Finding the pressure that gives ZnAu (CsCl type) a chosen lattice parameter a

This search uses PBEsol in the unnamed code to find the pressure at which ZnAu (CsCl type) reaches a lattice parameter a of 3.0958 Å within 0.0050 Å. Keep in mind that the search is limited to the settings 0, 5, 10 and 20 GPa, because runs can only be carried out at these.

To start, we try 0 GPa, which gives 3.1285 Å. The result so far is too high. Since pressure usually shortens the lattice parameters, the next setting should lie on the side that corrects this, so we ran 10 GPa, which gave 3.0669 Å. The last two runs define a straight line, and it meets the target at about 5.3 GPa. Since 5 GPa is the nearest setting we can use, we run there and find 3.0952 Å. This meets the target within the tolerance, and the search stops here. All together, three runs were made.